The share of Ga replaced by In at which the formation energy of Ga2O3 (R-3c) reaches −1.9175 eV/atom, within 0.0100 eV/atom, is determined from MACE-MPA-0+D3(BJ) calculations performed with MACE 0.3.16. The accessible settings were limited to 0, 25, 50, 75 and 100 %, and no intermediate values were considered.

At 25 %, a value of −1.9909 eV/atom is obtained. This falls short of the target, and with only one run available the direction of change is unknown. A run at 75 % gives −1.8534 eV/atom. A straight line through the last two runs reaches the target at about 52 %. The nearest available setting, 50 %, gives −1.9220 eV/atom. With this value, the target of −1.9175 eV/atom is reached within the tolerance after three runs, and the search was stopped.